We want to find, among 16 films with (11-20) faces, a crystal whose ionisation energy is 5.83 eV, allowing 0.10 eV. The ionisation energy is calculated for one candidate after another with PBE in GPAW 26.7.0. For the structures themselves we relied on a previous relaxation with r2SCAN.

Earlier calculations give the band gap of each candidate, as listed below.

\begin{tabular}{lrrr}
\hline
candidate & crystal structure & film & band gap (eV) \\
\hline
CsSbF6(11-20) & R-3 & 3.8 Å & 5.72 \\
AlGaInAs3(11-20) & P3m1 & 8.2 Å & 1.21 \\
CsCrS2(11-20) & R-3m & 7.3 Å & 0.19 \\
Cd2PI(11-20) & P3m1 & 6.5 Å & 1.45 \\
SiGe3(11-20) & R3m & 4.0 Å, H-capped & 2.20 \\
KSn2AsBr2(11-20) & P-6m2 & 6.3 Å & 0.22 \\
Al2GaAs3(11-20) & P3m1 & 10.1 Å & 0.85 \\
AlInSbP(11-20) & R3m & 4.3 Å & 1.69 \\
Ba2PCl(11-20) & R-3m & 4.6 Å & 1.30 \\
SiGe(11-20) & P-6m2 & 9.8 Å, H-capped & 1.25 \\
Na2PdC2(11-20) & P-3m1 & 8.9 Å & 0.70 \\
MgTe(11-20) & wurtzite & 6.9 Å & 2.67 \\
Zn2TeSe(11-20) & R3m & 8.3 Å & 1.75 \\
HfSiC2(11-20) & R3m & 9.8 Å & 0.80 \\
AlGaBAs3(11-20) & P3m1 & 5.8 Å & 0.34 \\
BaS(11-20) & NiAs type & 6.6 Å & 1.50 \\
\hline
\end{tabular}

For films with (11-20) faces, earlier results suggest that where the band gap is larger, the ionisation energy is mostly higher as well. That points us toward the next candidate.

The search begins with Al2GaAs3(11-20), whose ionisation energy turns out to be 5.08 eV. Too low. The next candidate, BaS(11-20), has a larger band gap of 1.50 eV and gives 3.83 eV. The result for BaS(11-20) moved away from the target, against the rule of thumb, so the band gap is not all that counts. We continue with the search. Since the value is too low, we pick a candidate with a larger band gap. That is MgTe(11-20), at 2.67 eV, which yields 5.82 eV. The search is complete after three runs, since this crystal meets the requirement.